### The effective hole mass of crystals of four elements: a screening study

Which of 16 crystals of four elements has an effective hole mass of 2.117 mₑ, within 0.070 mₑ? The effective hole mass is calculated with LDA in GPAW 26.7.0, one candidate at a time. The calculations used structures previously relaxed with PBE.

Values of band gap for all candidates are available from previous calculations:

```
candidate	structure	band gap (eV)
Al2GaAs2P	P3m1	1.11
AlGa2InP4	Cm	1.26
MgCd2Se2S	I-4m2	1.01
Zn3CdSe2S2	P3m1	0.46
Sc2Ga3InN6	Amm2	0.50
Cs2CdCl2F2	I4/mmm	3.10
Al4SbAsP2	Cm	0.74
Al5GaAs2P4	Pm	1.38
LuScBi2O6	P3m1	1.62
Al4Sb2AsP	Fmm2	0.80
Al5GaAs3P3	P31m	1.24
ScTa2AlO8	Imm2	2.58
Hf2SiSnO8	I-4m2	3.23
Al2GaIn2P5	Cm	1.30
MgZnGe2O4	Pm	2.07
Mg2Al3InS8	R-3m	1.58
```

As a guide, earlier data on crystals of four elements show that the effective hole mass is mostly larger for those whose band gap is larger. First, MgZnGe2O4 is calculated. Its effective hole mass is 1.570 mₑ. The value lies below the target, so ScTa2AlO8, whose band gap is larger at 2.58 eV, is calculated next. It gives 2.076 mₑ. This lies inside the tolerance, which identifies this crystal as the one sought.